### A search over the biaxial strain in the (0001) plane for a target mean nearest-neighbour distance in CaYMg4 (P-6m2)

The question here is at which biaxial strain in the (0001) plane the mean nearest-neighbour distance of CaYMg4 (P-6m2) reaches 3.178 Å, within 0.003 Å. Calculations with PET-OMat-S in UPET answer it. Since the calculations can only be done at -1.6, -0.8, 0, +0.8 and +1.6 %, the question really comes down to which of these settings gets closest.

Starting at -1.6 %, the value is 3.162 Å.

The current result is too low, and stretching a crystal usually moves its atoms apart. Putting those two together, the next setting to try was 0 %. It gave 3.192 Å.

If the value changed linearly, the target would be reached near -0.75 %. So the next run is at -0.8 %, the nearest setting available, giving 3.180 Å.

That is close enough to 3.178 Å, so no further runs were needed.